### A crystal with a given mean nearest-neighbour distance among crystals of two elements

Which of 13 crystals of two elements has a mean nearest-neighbour distance of 2.567 Å, within 0.050 Å? The mean nearest-neighbour distance is calculated one candidate at a time with AM05 in SIESTA.

The mean atomic mass of each candidate is already known. It is listed below.

```
candidate	structure	mean atomic mass (u)
NaIn2	P6/mmm	84
Hf2Cu	I4/mmm	140
AgMo	P4/nmm	102
ZrCo2	cubic Laves	70
NaAg2	P6/mmm	80
HfSi	Cmmm	103
InCu2	P4/nmm	81
TiO2	C2/m	27
HfO2	Pca2_1	70
W3O8	Cmmm	62
FeNi2	cubic Laves	58
RuTe2	Pa-3	119
BaSe	rock salt	108
```

Earlier results for crystals of two elements show that those with a higher mean atomic mass mostly have a larger mean nearest-neighbour distance. This guides the choice.

The first candidate is Hf2Cu. Its mean nearest-neighbour distance comes out at 2.794 Å. The result exceeds the target. We move to RuTe2, with a lower mean atomic mass of 119 u, and get 2.652 Å. A straight line through the last two results puts the target at a mean atomic mass of about 106 u. Of those left, BaSe is nearest, with 108 u. It gives 3.292 Å. The result for BaSe moved away from the target, against the rule of thumb. The mean atomic mass is not all that counts. The search continues. To bring the value down, a crystal with a lower mean atomic mass is chosen. This is FeNi2 (58 u), which gives 2.408 Å. The value is below the target, so we pick a higher mean atomic mass. ZrCo2 has 70 u and gives 2.545 Å. That is within the tolerance, so this crystal is the one sought. The search took five runs.